The pressure at which the mean nearest-neighbour distance of BaFe2As2 (I4/mmm) reaches 2.41 Å, within 0.01 Å, was determined by calculations with PBEsol in VASP. The settings at which runs are possible are limited to 0, 5, 10 and 20 GPa.

First, a run at 5 GPa was made, giving 2.47 Å.

It is known that pressure usually brings the atoms closer together. With the current value too high, the search was therefore moved to 10 GPa, where 2.45 Å was found.

From a straight line through the last two runs, the target is expected at about 20.0 GPa. The closest available setting is 20 GPa, and it gave 2.41 Å.

This agrees with the target of 2.41 Å within the tolerance. In total, three runs were made.